For BeS (zinc blende), the isotropic strain giving a shortest interatomic distance of 2.124 Å within 0.004 Å is located by calculations with PBEsol in the unnamed plane-wave code. Runs can be performed at -2.5, 0, +1.5 and +2 %, and at no other setting.

The first run, at 0 %, gives 2.095 Å.

It is known that stretching the lattice lengthens the bonds. As the value was too low, the search moved to +1.5 %, and the result was 2.126 Å.

This lies within the tolerance of the target value, and the search ends here.